### Searching crystals that contain lutetium for a chosen band gap

The goal is a band gap of 2.7 eV, with a tolerance of 0.2 eV, among 12 crystals that contain lutetium. We work through them one by one with LDA (VWN) calculations in FLEUR. Before these calculations, the crystal structures had already been relaxed with PBE. The mean atomic mass of every candidate is known in advance, so here it is.

| candidate | structure | mean atomic mass (u) |
|---|---|---|
| LaLuO3 | P3m1 | 72.38 |
| LuNi5 | P6/mmm | 78.07 |
| LuYSe2F2 | R-3m | 76.64 |
| LuFe2B2 | I4/mmm | 61.66 |
| LuRu5 | P6/mmm | 113.39 |
| LuHS | P4/nmm | 69.35 |
| LuZnTlC2 | P-4m2 | 93.75 |
| GdLuIn2 | Heusler | 140.47 |
| LuNbO4 | P2_1 | 55.31 |
| LuTaO4 | P2_1 | 69.99 |
| LuAlO3 | I4/mcm | 49.99 |
| LuTaO4 | P-4m2 | 69.99 |

Among crystals that contain lutetium, a higher mean atomic mass has mostly gone with a smaller band gap in earlier results, so we can use the mean atomic mass as a guide.

For the first run we take LuZnTlC2 and get 0.0 eV.

Too low. We go to a lower mean atomic mass and take LuNbO4, whose mean atomic mass is 55.31 u. That gives 2.7 eV.

This result falls within the tolerance, which makes this crystal the one being looked for.